**Search over the biaxial strain in the (100) plane for a target density of Mg2InTlH6 (P4/mmm)**

The question addressed here was at which biaxial strain in the (100) plane the density of Mg2InTlH6 (P4/mmm) would equal 4.668 g/cm³ to within 0.010 g/cm³. It was answered with PBE calculations in VASP. The grid of settings comprised 0, +1.2, +2.4 and +3.6 % only.

The first run, at +2.4 %, gave 4.643 g/cm³. The run so far had given a value that was too low. The next setting, 0 %, was taken on the side indicated because stretching a crystal usually lowers its density. It yielded 4.784 g/cm³. The target lay between the results at 0 % and +2.4 %, so the next run was made at +1.2 %, between them. It gave 4.712 g/cm³. No available setting reproduced the target of 4.668 g/cm³ within the tolerance. It lay between the results for the neighbouring settings +1.2 % and +2.4 %. The better of these was +2.4 %, with 4.643 g/cm³, and a straight line through both results crossed the target at approximately +2.0 %.